## Choice of pressure for a target mean nearest-neighbour distance in Bi (R-3m)

The pressure at which the mean nearest-neighbour distance of Bi (R-3m) equals 3.0544 Å, to within 0.0010 Å, is found by calculations in SevenNet with SevenNet-l3i5. The set of settings for which results can be obtained is limited to 0, 1.5, 3, 4.5 and 6 GPa.

The first run, at 0 GPa, gives 3.0989 Å.

With the value too high, the next setting is chosen on the side indicated by physics: pressure usually brings the atoms closer together. This gives 3 GPa, with the result 3.0664 Å.

From the last two runs, a straight line puts the target near 4.1 GPa. Taking the closest setting, 4.5 GPa, gives 3.0576 Å.

Since the last step fell short, 6 GPa is tried next. The result is 3.0544 Å.

The result lies within the tolerance, and the search stops here, after four runs.